To find the pressure that brings the density of Ni4SiGe3 (Pm) to 7.705 g/cm³ (within 0.010 g/cm³), I ran a series of PBE calculations in SIESTA. I can only run the calculations at 0, 1.5, 3 and 6 GPa, so the answer has to come from one of those settings.

My first run was at 0 GPa, which gives 7.408 g/cm³. The current value is too low. I went to 1.5 GPa because pressure raises the density, and that run returned 7.495 g/cm³.

From a linear estimate on the last two runs, the target should be at about 5.1 GPa. I went with 6 GPa, the nearest option, and it gives 7.708 g/cm³. This is close enough to 7.705 g/cm³, so no further runs were needed.

For reference, this is the full list of runs, in the order they were done.

```
pressure (GPa)  density (g/cm³)
0                         7.408
1.5                       7.495
6                         7.708
```